The aim is to find which of 13 crystals of space group P6/mmm that contain phosphorus has a density of 3.373 g/cm³, to within 0.200 g/cm³. The density is calculated with PBE in the unnamed code, one candidate at a time. The search is guided by the mean atomic mass, known for all candidates and given below.

```
candidate  mean atomic mass (u)
GaP4                       38.7
YTl4P                     156.2
Li3Be4P                    11.0
HfBeP2                     62.4
In3P                       93.9
SnP5                       45.6
Al2P3                      29.4
BP2                        24.3
KP5                        32.3
BiSbP2                     98.2
CsLi3P2                    35.9
BP4                        26.9
Ga3InP2                    64.3
```

Among crystals of space group P6/mmm that contain phosphorus, a higher mean atomic mass has mostly gone with a higher density in earlier results, and the choice of candidates is guided by this.

The search starts with BP4, which gives 2.796 g/cm³. Since the result falls short of the target, CsLi3P2 is chosen next for its higher mean atomic mass of 35.9 u. Its value is 2.008 g/cm³. With CsLi3P2 the result moves the wrong way, so the mean atomic mass is only a rough guide. The search continues from here. Since the result falls short of the target, Ga3InP2 is chosen next for its higher mean atomic mass of 64.3 u. Its value is 3.203 g/cm³. This is the crystal sought, as its value is close enough to 3.373 g/cm³.